The biaxial strain in the (111) plane required for the volume per atom of InP (zinc blende) to reach 26.003 Å³, within a tolerance of 0.060 Å³, is located by a series of PBE runs in GPAW. No settings other than -1.5, -0.75, 0, +0.75 and +1.5 % were available for the calculations.

The first run, at 0 %, gives 26.291 Å³.

The current value was too high. Given that stretching a crystal usually gives it more volume, a run at -1.5 % was carried out, and 25.727 Å³ was found.

The target is estimated at roughly -0.77 % by a straight line through the last two points. The calculation is performed at the nearest available setting, -0.75 %, giving 26.008 Å³.

The target of 26.003 Å³ is thus met within the tolerance, and no further runs were required.